Locating a crystal with a chosen basal-plane Drude plasma energy among crystals that contain zinc

The question here is which of 15 crystals that contain zinc has a basal-plane Drude plasma energy of 7.2 eV to within 0.1 eV. We calculate the basal-plane Drude plasma energy candidate by candidate with r2SCAN, using the unnamed plane-wave code.

We start from the volume per atom values of the candidates, which earlier calculations have already provided.

| candidate | structure | volume per atom (Å³) |
|---|---|---|
| Y3Zn2Cu | P4/mmm | 22.01 |
| NaZnGe | P4/nmm | 20.11 |
| Y3Zn2Pd | P4/mmm | 22.16 |
| ZnCu | NiAs type | 12.50 |
| LaZnAl | P-6m2 | 23.99 |
| ZnNi | P4/mmm | 11.56 |
| ZnPt | WC type | 14.55 |
| CaZn5 | P6/mmm | 17.02 |
| SrZnCuGe2 | I-4m2 | 19.17 |
| SrZnSi | P6_3/mmc | 23.83 |
| Ti3Zn2W | P4/mmm | 15.64 |
| SrZn3Ga | I4mm | 20.07 |
| ZnNiCu2 | P4/mmm | 11.51 |
| BaZn2Ni | R3m | 22.49 |
| Zr2TiZn | P4/mmm | 19.53 |

In earlier results for crystals that contain zinc, candidates with a larger volume per atom mostly had a lower basal-plane Drude plasma energy, so we let the volume per atom steer the search. Calculating CaZn5 first, we find a basal-plane Drude plasma energy of 6.0 eV. The value lies below the target, so we move to ZnPt, whose smaller volume per atom of 14.55 Å³ should help. It gives 7.2 eV. This is within the tolerance of the target value, so this crystal is the one we were looking for, found after two runs.